# Finding the share of Si replaced by Ge that gives Mg2Si (antifluorite) its desired entropy at 298 K

At which share of Si replaced by Ge does the entropy at 298 K of Mg2Si (antifluorite) reach 28.6 J/(K·mol of atoms), within 0.2 J/(K·mol of atoms)? Calculations with PBEsol in Quantum ESPRESSO 7.5 are used to answer this question. Within this study, a crystal can be computed at 0, 25, 50 and 75 % only.

A first calculation at 25 % yields 26.6 J/(K·mol of atoms). The result is too low. To learn which way the value moves, a second calculation is made at 50 %, which returns 27.7 J/(K·mol of atoms). The two latest results, joined by a straight line, suggest about 70 %. At 75 %, the closest available value, the calculation gives 28.7 J/(K·mol of atoms). This meets the target within the tolerance, and three runs were needed in all.